Exercise: finding a wanted quasiparticle mass enhancement among crystals that contain titanium

Exercise: search 10 crystals that contain titanium for a quasiparticle mass enhancement of 1.138. The tolerance is 0.005. We calculate one candidate at a time with PBEsol+DMFT in w2dynamics. The geometries used here come from an earlier relaxation with r2SCAN+D3(BJ). DMFT describes the paramagnet at 600 K.

Earlier calculations give the maximum lasting d-shell moment of each candidate. The table below lists these values.

| candidate | structure | max. lasting moment of a d shell (μB) |
|---|---|---|
| TiSe2 | Pa-3 | 0.2 |
| TiNbSe | P4/nmm | 0.1 |
| TiPtTe4 | P2/m | 0.3 |
| TiTe2 | P6_3/mmc | 0.1 |
| TiSeS | P6_3mc | 0.0 |
| Ti4Te5S3 | Cm | 0.1 |
| TiMoSe2S2 | P3m1 | 0.1 |
| TiWSe2S2 | P3m1 | 0.1 |
| ZrTiTe4 | P2/m | 0.1 |
| TiSe2 | R3m | 0.1 |

Earlier results give us a guide for crystals that contain titanium. The maximum lasting d-shell moment and the quasiparticle mass enhancement mostly rise together in them. So a larger maximum lasting d-shell moment points to a larger quasiparticle mass enhancement. The first candidate is TiPtTe4. Its quasiparticle mass enhancement comes out as 1.214. We are above the target. We therefore move to a smaller maximum lasting d-shell moment. The candidate TiSe2 (Pa-3) has 0.2 μB and gives 1.242. This is unexpected. The result for TiSe2 (Pa-3) is further from the target, although its maximum lasting d-shell moment pointed the other way. Other factors besides the maximum lasting d-shell moment must matter. We carry on. We are above the target. We therefore move to a smaller maximum lasting d-shell moment. The candidate TiNbSe has 0.1 μB and gives 1.142. That is close enough to 1.138. This crystal is our answer.